## A crystal with a set change in volume per atom among point defects in crystals that contain tantalum

Goal: find among 12 point defects in crystals that contain tantalum one with a change in volume per atom of 1.04 % within 0.09 %. Candidates are calculated one after another using r2SCAN in the unnamed code.

Earlier calculations give the distance to the site's neighbours for every candidate. These values are listed here.

| candidate | crystal structure | defect | mean distance to neighbours (Å) |
|---|---|---|---|
| TaSi4C5 | R3m | N-doped, cell of 40 atoms | 1.937 |
| YTaC2 | R-3m | Hf-doped, cell of 28 atoms | 2.312 |
| TaNbP2 | Cm | Hf-doped, cell of 36 atoms | 2.578 |
| Ta2W2CN3 | Cmm2 | Nb-doped, cell of 32 atoms | 2.227 |
| TaNbAsP | Imm2 | Ge-doped, cell of 36 atoms | 2.615 |
| TaIrO4 | Pmn2_1 | V-doped, cell of 24 atoms | 2.051 |
| HfTaNb4N6 | Amm2 | O-doped, cell of 24 atoms | 2.261 |
| Ta2NbCN2 | Pm | Hf-doped, cell of 36 atoms | 2.227 |
| LaTaO4 | Cmc2_1 | 12.5% Se | 2.723 |
| Ta2Si | I4/mcm | 25% As | 2.641 |
| Ta4As3P | C2 | Sb-doped, cell of 32 atoms | 2.708 |
| Ba2TaAlO6 | Fm-3m | Zn-doped, cell of 40 atoms | 2.055 |

Among point defects in crystals that contain tantalum, a larger distance to the site's neighbours mostly goes with a larger change in volume per atom. This is known from earlier results. The search uses it to pick candidates.

1. First: Ge-doped TaNbAsP. Result: 0.07 %.
2. Too low. So the next pick has a larger distance to the site's neighbours. Sb-doped Ta4As3P, with 2.708 Å, gives 1.38 %.
3. The result is above the target. Ta2Si with 25% As has a smaller distance to the site's neighbours (2.641 Å) and is tried next. It gives 1.00 %.

The target was 1.04 %. This crystal meets it. No further candidates are needed.